A search over thickness of a film with (10-10) faces for a chosen mean nearest-neighbour distance of AlN (wurtzite)

Calculations with PET-OMAD-S in UPET were used to determine at which thickness of a film with (10-10) faces the mean nearest-neighbour distance of AlN (wurtzite) came to 1.852 Å, within 0.002 Å. Runs were possible at 8.1, 10.8, 13.5 and 16.2 Å and at no intermediate or further settings.

At 8.1 Å, the first run gave 1.826 Å. At the outermost setting the value was too low. This left the settings on one side only, and of these 13.5 Å was taken next. It gave 1.852 Å. This was within the tolerance, and the search ended there.